I wanted to find the strain along [010] under uniaxial stress at which Mg3Zn2S5 (Immm) has a minimum direct gap of 2.67 eV, give or take 0.01 eV, and used mBJ in VASP 6.6.1 to get there. The crystal structures come from a prior PBEsol relaxation. The only settings I can do runs at are -3, -2, -1 and 0 %.

First I tried 0 %. That gives 2.72 eV. With the first run placed at one end of the range of settings and its result too high, all remaining candidates lie on a single side. Among them, -2 % comes next, and it gives 2.62 eV.

A linear estimate from the last two runs gives roughly -1.0 %, so the next run was at -1 %, the closest I can do, with 2.67 eV. That is within the tolerance, so I stopped there.